Target: product of resistivity and mean free path of AlRu (CsCl type) equal to 5.381 ×10⁻¹⁶ Ω m² ± 0.008 ×10⁻¹⁶ Ω m², varying the pressure. Method: PBEsol, run in the unnamed code. Runs can be performed at 0, 2.5, 5 and 10 GPa, and at no other setting.

The first run, at 0 GPa, gives 5.534 ×10⁻¹⁶ Ω m². An extreme setting was used first and gave a value above the target. The search is thus confined to the settings on the opposite side, of which 5 GPa is taken next. It yields 5.451 ×10⁻¹⁶ Ω m². A straight line through the last two runs reaches the target at about 9.2 GPa. The nearest available setting is 10 GPa, which gives 5.378 ×10⁻¹⁶ Ω m². The value at 10 GPa, 5.378 ×10⁻¹⁶ Ω m², satisfies the target of 5.381 ×10⁻¹⁶ Ω m².